This search asks which strain along [100] under uniaxial stress gives Si2Ge (C2/m) a maximum zone-centre phonon frequency without LO shift of 398 cm⁻¹, to within 1 cm⁻¹. Each step is a MACE-MPA-0 calculation in MACE 0.3.16. We can compute the crystal only at 0, +1.2, +2.4 and +3.6 %.

A first calculation at 0 % yields 413 cm⁻¹. No setting lies past the first one, and that first run gives a value that is too high. The search therefore turns to the remaining side and tries +1.2 %, which produces 407 cm⁻¹. The direction is right, the distance not yet. At +3.6 %, the value is 398 cm⁻¹. This one is within the tolerance, and the search finishes.